The question was what biaxial strain in the (010) plane brings the density of Y2GeSnO7 (Cm) to 4.763 g/cm³, give or take 0.005 g/cm³. I searched for the answer with PBE in the unnamed code. Runs are possible only at -2.25, -1.5, -0.75 and 0 %.

Starting at 0 %, I got a value of 4.735 g/cm³. The value so far was too low. Since stretching a crystal usually lowers its density, I knew which side to go to, and the next run at -0.75 % gave 4.765 g/cm³. That meets the target: at -0.75 % the value is 4.765 g/cm³. It took two runs in all. Interpolating between the runs, exactly 4.763 g/cm³ would be reached at about -0.700 %.